## Searching among crystals that contain nitrogen for a crystal with a chosen refractive index

Target for this search: a refractive index of 2.54, within 0.04, among 10 crystals that contain nitrogen. Candidates are calculated in turn with PBEsol in VASP 6.6.1. As input, the calculations used structures previously relaxed with PBE.

Earlier calculations already provide minimum direct gap for all candidates, summarised in this table.

```
candidate    structure  minimum direct gap (eV)
ScAlB2N4         P-42m                      2.6
ScAlGa2N4        P-42m                      2.7
BN            wurtzite                      8.1
GaN          rock salt                      2.4
GaN        zinc blende                      1.5
GaN          NiAs type                      1.4
AlN           wurtzite                      4.0
ScAlIn2N4        P-42m                      1.5
ScInN2            R-3m                      2.3
GaN           wurtzite                      1.7
```

For crystals that contain nitrogen, earlier results indicate that refractive index mostly falls where minimum direct gap is larger. The search uses this to pick candidates.

The search begins with ScAlGa2N4, which gives 2.47. Too low. Next is ScInN2, whose minimum direct gap of 2.3 eV is smaller, with a result of 3.06. Too high. Next is ScAlB2N4, whose minimum direct gap of 2.6 eV is larger, with a result of 2.54. Here the result is within the tolerance around the target 2.54, so this is the crystal sought.